HfGeO4 (Cmmm) with the biaxial strain in the (001) plane varied to match a required band gap

We wanted to find the biaxial strain in the (001) plane at which the band gap of HfGeO4 (Cmmm) came to 1.52 eV, within 0.01 eV, and answered this with vdW-DF-cx calculations in VASP. Only 0, +1, +2 and +3 % were open to calculation, so the answer had to be chosen from among these values.

The first run, at +1 %, gave 1.59 eV. As the first value was too high and its trend unknown, a second run was made at 0 %, which gave 1.63 eV. Drawing a straight line through the last two results, we estimated the target at about +2.8 %. We ran at +3 %, the nearest available setting, and obtained 1.52 eV. The value was within the tolerance of the target, which ended the search.